This exercise finds the pressure giving PdPtGe2 (Pmn2_1) a lattice parameter c of 6.2229 Å, within 0.0060 Å. All runs are PET-OMat-S calculations in UPET 0.3.1. Only the settings 0, 2.5, 5 and 7.5 GPa are available for runs.

The search begins at 0 GPa, with a result of 6.2724 Å. It is known that pressure usually shortens the lattice parameters. The value so far is too high, so the next run uses 5 GPa, with a result of 6.1857 Å. A straight line through the last two points hits the target at about 2.9 GPa. At 2.5 GPa, the closest available, we obtain 6.2270 Å. This falls within the tolerance. The search is complete after three runs.